At what biaxial strain in the (11-20) plane is the Fermi velocity of Y (hcp) 2.69 ×10⁵ m/s, to within 0.01 ×10⁵ m/s? We find out with PBE calculations in CP2K. Runs are possible only at -1.5, -0.75, 0, +0.75 and +1.5 %.

At 0 %, the first result is 2.60 ×10⁵ m/s. The value lies below the target, and a single point gives no direction. We therefore try +0.75 % and get 2.56 ×10⁵ m/s. A straight line through the last two runs reaches the target near -1.69 %. The nearest available setting is -1.5 %, which gives 2.69 ×10⁵ m/s. This lies within the tolerance, so the search ends after three runs.